One at a time, 14 crystals of space group Cm are calculated with PET-OMAD-S in UPET 0.3.1 until one shows a transverse speed of sound of 3.20 km/s, within 0.10 km/s.

For each candidate, earlier calculations give the mean nearest-neighbour distance shown in the table.

| candidate | mean nearest-neighbour distance (Å) |
|---|---|
| HfVSiGe | 2.5236 |
| SiGe4SnC6 | 1.9565 |
| Al2InBi2As | 2.5986 |
| NaLiSi2Ge2N6 | 1.8210 |
| TiTa4NbC6 | 2.1870 |
| Al3GaTe2S4 | 2.3383 |
| Li2HgSnSe3S | 2.4617 |
| Si2Ge3C | 2.1188 |
| Zn2Cd3HgSe6 | 2.5231 |
| Sr4IBr7 | 3.0360 |
| Si4GeSnC6 | 1.9079 |
| Ti3Mo3C5 | 2.0579 |
| B6Sb5As | 2.1789 |
| In2CdSnSb4 | 2.8010 |

Earlier results for crystals of space group Cm show that those with a larger mean nearest-neighbour distance mostly have a lower transverse speed of sound, which guides the choice among these candidates. To begin with, Al3GaTe2S4 is calculated and yields 2.40 km/s. Since the result is too low, the next candidate has a smaller mean nearest-neighbour distance. This is Si2Ge3C, at 2.1188 Å, and it gives 3.26 km/s. Since this is within the tolerance of the target value, this crystal is the one that was looked for, found after two runs.